Among 11 films with (11-20) faces that contain platinum, we search for one with a work function of 4.83 eV, within 0.04 eV. Candidates are calculated one at a time with PBE in the unnamed plane-wave code. From earlier calculations, the candidates have the following mean nearest-neighbour distances.

| candidate | crystal structure | film | mean nearest-neighbour distance (Å) |
|---|---|---|---|
| PdPtF6(11-20) | R-3 | 5.3 Å | 1.929 |
| In4AuPt(11-20) | R-3m | 4.6 Å | 2.787 |
| CuPt(11-20) | R-3m | 5.5 Å | 2.594 |
| Ba2AuPtAs2(11-20) | P-6m2 | 4.5 Å | 2.699 |
| Al3Ni2Pt2Ge3(11-20) | – | 8 Å, Ge at the surface | 2.466 |
| CoNiPt(11-20) | P3m1 | 4.0 Å | 2.413 |
| FeCo2Pt3(11-20) | – | 8 Å, Fe at the surface | 2.573 |
| CoPt(11-20) | R-3m | 5.4 Å | 2.505 |
| Cu3AgPt(11-20) | R3m | 4.1 Å | 2.530 |
| Co2Pt3Ir(11-20) | – | 8 Å, Ir at the surface | 2.581 |
| GaHg2PtPb2(11-20) | R-3m | 9.5 Å | 2.861 |

For films with (11-20) faces that contain platinum, earlier results show that a larger mean nearest-neighbour distance mostly goes with a smaller work function, and the choice of candidates follows this.

Ba2AuPtAs2(11-20) comes first and gives 3.27 eV. The value is below the target. A candidate with a smaller mean nearest-neighbour distance, Al3Ni2Pt2Ge3(11-20) at 2.466 Å, gives 4.67 eV. A straight line through the last two points meets the target at a mean nearest-neighbour distance of about 2.439 Å, so CoNiPt(11-20) (2.413 Å) is next. It gives 4.83 eV. With the target of 4.83 eV met within tolerance, this crystal ends the search. In total, three runs were made.